The aim was to find the biaxial strain in the (0001) plane that brings the mean nearest-neighbour distance of Zn6Te2SeS3 (P3m1) to 2.402 Å, within 0.001 Å. The calculations used MACE-MPA-0+D3(BJ) in MACE. The calculations are limited to -1.6, -0.8, 0, +0.8 and +1.6 %.

The initial run at 0 % resulted in 2.396 Å. So far the result is too low. It is known that stretching a crystal usually moves its atoms apart. The search therefore moves to +1.6 %. There the value is 2.407 Å. A linear estimate from the last two runs places the target near +0.87 %. We used the nearest available setting, +0.8 %, and obtained 2.402 Å. This lies within the tolerance of the target value. No further runs are needed.